## Searching among crystals that contain calcium for a chosen elastic constant C11

We look for a crystal with an elastic constant C11 of 95 GPa, within 7 GPa, among 8 crystals that contain calcium, calculating one candidate after another with PBE in VASP 6.6.1. The volume per atom of every candidate is known from earlier calculations and is listed here.

\begin{tabular}{lr}
\hline
candidate & volume per atom (Å³) \\
\hline
CaMgHN (I4\_1md) & 13.60 \\
CaSc2SnO6 (R-3) & 13.55 \\
CaTe (rock salt) & 32.75 \\
CaMgGe (half-Heusler) & 26.12 \\
Ba3CaBr8 (Pm-3m) & 36.90 \\
CaPd (CsCl type) & 22.18 \\
Ca2ZnCdSe4 (P4/mmm) & 24.39 \\
CaSnO3 (cubic perovskite) & 13.45 \\
\hline
\end{tabular}

Earlier results for crystals that contain calcium show that those with a larger volume per atom mostly have a lower elastic constant C11, which helps to guide the choice.

1. We start with CaSc2SnO6, which gives 245 GPa.
2. That is too high, so the next candidate should have a larger volume per atom: CaMgGe, with 26.12 Å³. It gives 93 GPa.

With that result, the search has found its crystal, after two runs.